## Selecting a crystal by density from among crystals of space group F-43m

Among 11 crystals of space group F-43m, we look for one whose density lies within 0.5 g/cm³ of 9.4 g/cm³. The calculations use VASP at the mBEEF level, one candidate at a time.

For all candidates, the mean atomic mass is available in advance:

```
candidate   mean atomic mass (u)
HfAlIrRu                   124.7
HfSiO4                      45.1
TiSiO4                      23.3
TiNbMo2                     83.2
BaSrZrPdO6                  51.9
NbWMo2                     117.2
HfTlIrRu                   169.0
ZrSiO4                      30.6
NbRuMo2                     96.5
HfInIrRu                   146.7
NbVMo2                      83.9
```

The search draws on a trend seen in earlier results for crystals of space group F-43m, where a higher mean atomic mass mostly comes with a higher density.

The calculation for TiSiO4, the first candidate, yields a density of 1.9 g/cm³. As the value falls short of the target, a crystal with a higher mean atomic mass is chosen next. This is NbRuMo2, at 96.5 u, and the result is 10.4 g/cm³. A linear estimate from the last two results suggests a mean atomic mass of roughly 87.9 u. The nearest remaining candidate is NbVMo2, at 83.9 u, which yields 9.1 g/cm³. That matches the target within the tolerance, and the search stops.